The pressure required for SiO2 (P3_121) to have a band gap of 7.70 eV, within a tolerance of 0.07 eV, is found through a series of HSE06@PBE calculations in GPAW 26.7.0. The crystal structures were relaxed beforehand with PBE. Runs can be carried out at 0, 5, 10 and 20 GPa, and at no other setting.

A first calculation at 0 GPa yields 7.54 eV. The value from the first run, made at the end of the available range, is too low. The search accordingly moves to the settings that remain on one side, beginning with 10 GPa, which gives 8.17 eV. The target lies between the results at 0 GPa and 10 GPa, so the next run is made at 5 GPa, between them. It gives 7.89 eV. Between the neighbouring settings 0 GPa and 5 GPa the result passes the target of 7.70 eV, yet neither value is within the tolerance. The best available approximation is 0 GPa, which gives 7.54 eV. Linear interpolation places the target at roughly 2.3 GPa.